This section searches for the biaxial strain in the (0001) plane that brings the density of ZnGaAsS (R3m) to 4.716 g/cm³, within 0.010 g/cm³. All runs use HSE06 in the unnamed plane-wave code. The calculations are possible at -1.6, -0.8, 0, +0.8 and +1.6 % and at no other setting.

The first run, at −1.6 %, gives 4.772 g/cm³.
So far the result is too high. We know that stretching a crystal usually lowers its density. This points to −0.8 %, which yields 4.715 g/cm³.
Since the value is within the tolerance, the search ends.